The target is a lattice parameter c of 2.957 Å for SiSn (I-4m2), within 0.005 Å. The setting to vary is the pressure. Each run uses r2SCAN in VASP. The available settings are 0, 2, 4 and 6 GPa. No others can be used.

The first run is at 0 GPa. It gives 3.050 Å. The value so far is too high. We know that pressure usually shortens the lattice parameters. The next setting is therefore 2 GPa. It gives 3.013 Å. Right direction, too small a step. The next run goes further, to 6 GPa. It returns 2.955 Å. This is within tolerance. The answer is 6 GPa, where the value is 2.955 Å. The search used three runs.